A target net spin moment per atom among crystals that contain yttrium

Calculations with PBEsol in VASP are used to find which of 17 crystals that contain yttrium has a net spin moment per atom of 1.3 μB. Candidates are taken one by one, and a deviation of up to 0.1 μB is accepted.

Known values of the mean nearest-neighbour distance, from earlier calculations, are listed for each candidate below.

| candidate | structure | mean nearest-neighbour distance (Å) |
|---|---|---|
| GdYGe2 | Amm2 | 2.80 |
| YCo4B | P6/mmm | 2.22 |
| Y2Mn2S7 | Fd-3m | 2.39 |
| KYIrO4 | I4mm | 2.07 |
| YCo2 | cubic Laves | 2.63 |
| BaYFeCuO5 | P4mm | 2.06 |
| YCrGe3 | P6_3/mmc | 2.56 |
| EuYAl6Ru4 | P6/mmm | 2.64 |
| YFeO3 | R-3c | 1.98 |
| Y2Mo2O7 | Fd-3m | 2.07 |
| YMnO3 | P6_3/mmc | 1.98 |
| GdYPt2Sn2 | R3m | 2.84 |
| Y2AlFe2Sb | Amm2 | 2.65 |
| GdYSb2 | R-3m | 3.07 |
| TbYGa4 | P6/mmm | 2.65 |
| YCr5Fe7 | Imm2 | 2.33 |
| GdYTe2 | P-6m2 | 3.08 |

For crystals that contain yttrium, earlier results show that the net spin moment per atom is mostly larger where the mean nearest-neighbour distance is larger. This helps in choosing which candidate to try. YCo2 is calculated first. The result is 0.6 μB. The result is below the target. A crystal with a larger mean nearest-neighbour distance is next, GdYTe2 at 3.08 Å, and it gives 2.1 μB. A straight line through the last two results puts the target at a mean nearest-neighbour distance of about 2.84 Å. Of the remaining candidates, GdYPt2Sn2 comes nearest, with 2.84 Å, and gives 1.3 μB. This is the crystal the search was aiming for.